We search 10 crystals that contain cadmium for one with a band gap of 1.1 eV to within 0.1 eV, running PW91 calculations in GPAW 26.7.0 one candidate at a time. The crystal structures were relaxed beforehand with PBEsol. Below, each candidate is listed with its mean atomic mass, which we already know.

| candidate | structure | mean atomic mass (u) |
|---|---|---|
| ZnCdC2O6 | R32 | 29.78 |
| ZnCd3HgTe5 | Cm | 124.12 |
| MgZnCd2O4 | Amm2 | 47.31 |
| ZnCd3HgS5 | Cm | 76.35 |
| MgZnCd2As2I2 | Pm | 89.77 |
| ZnCd3HgSe5 | Cm | 99.81 |
| Zn2Cd2SeS3 | Cm | 66.34 |
| CaZnCd2O4 | P3m1 | 49.28 |
| Cd4SiSnO8 | C2/m | 51.74 |
| Cd2TeSe | R-3m | 107.85 |

We let earlier results for crystals that contain cadmium guide the choice. In those, the ones with a higher mean atomic mass mostly have a smaller band gap.

The first candidate is ZnCd3HgS5, with a band gap of 0.8 eV.

With the result below the target, the next choice is Zn2Cd2SeS3, which has a lower mean atomic mass of 66.34 u. Its result is 1.1 eV.

That meets the target of 1.1 eV, and this crystal is the one we were after.